**Targeting a prescribed lattice parameter a of TaB (rock salt) via the share of Ta replaced by Nb**

At which share of Ta replaced by Nb does TaB (rock salt) attain a lattice parameter a of 4.566 Å (tolerance 0.001 Å)? This is addressed with PBEsol calculations performed in VASP 6.6.1. Calculations are available only at the following settings: 0, 25, 50, 75 and 100 %.

An initial run at 50 % gives 4.569 Å. Since the value is too high and its dependence on the setting is unknown, a second point at 100 % is calculated: 4.575 Å.

From a straight line through the last two runs, the target lies at about 25 %. The run at 25 %, the closest available setting, gives 4.566 Å. With 4.566 Å at 25 %, the search ends after three runs.